## Looking among crystals of space group Pm for one with the wanted Debye temperature

We want to find, among 9 crystals of space group Pm, one with a Debye temperature of 815.5 K, give or take 20.0 K. I calculate the Debye temperature with SevenNet-0 in SevenNet for one candidate after the other.

The table below gives the known mean atomic mass of each candidate.

```
candidate    mean atomic mass (u)
GdY3Al4O12                  36.19
NiPd2PtSi4                  72.37
Al6Sb2AsP3                  47.77
Si7SnC8                     25.71
MnZnCo2F8                   32.51
Si3Ge8Sn6C3                 70.68
CoPdPt6Si8                  97.53
MgZn6CdO8                   41.06
NiCu4AgSn2                  82.27
```

In earlier results for crystals of space group Pm, the ones with a higher mean atomic mass were mostly the ones whose Debye temperature was lower, and that guided the order of the search. The first calculation, for MnZnCo2F8, gave 353.9 K. Since the result is below the target, I moved to a lower mean atomic mass and took Si7SnC8 (25.71 u), which gave 803.5 K. That matches the target of 815.5 K within the tolerance, so this is the crystal I was looking for. It took two runs to find it.